Search for the strain along [11-20] under uniaxial stress that brings the density of HfSnS4 (P-3m1) to 5.234 g/cm³, within 0.005 g/cm³. The values are calculated with r2SCAN+D3(BJ) in GPAW. The set of possible settings is fixed. It consists of -1.6, -0.8, 0, +0.8 and +1.6 %.

The search begins at 0 %, with a result of 5.210 g/cm³. Because stretching a crystal usually lowers its density and the current value is too low, the next setting to try is -1.6 %. This yields 5.261 g/cm³. Draw a straight line through the last two results. It meets the target at roughly -0.75 %. Next run: -0.8 %, giving 5.236 g/cm³. This lies within the tolerance. The search ends.

The following table gives each run in the order it was made.

```
strain (%)  density (g/cm³)
0                     5.210
-1.6                  5.261
-0.8                  5.236
```